The task is to find the share of Zn replaced by Cd that brings the volume per atom of MgZn2O3 (Cm) to 13.096 Å³, within 0.100 Å³. Each run is a SevenNet-l3i5 calculation in SevenNet 0.13.0. Only the settings 0, 25, 50, 75 and 100 % are open to us.

We begin at 100 %. The result is 15.335 Å³. The search starts at the edge of the range of settings. That first value is already too high. So every remaining candidate lies on one side. Next comes 50 %. The result is 13.739 Å³. By a linear estimate, the target lies at about 30 %. The nearest setting available is 25 %, which yields 13.052 Å³. This falls within the tolerance. No further runs are needed.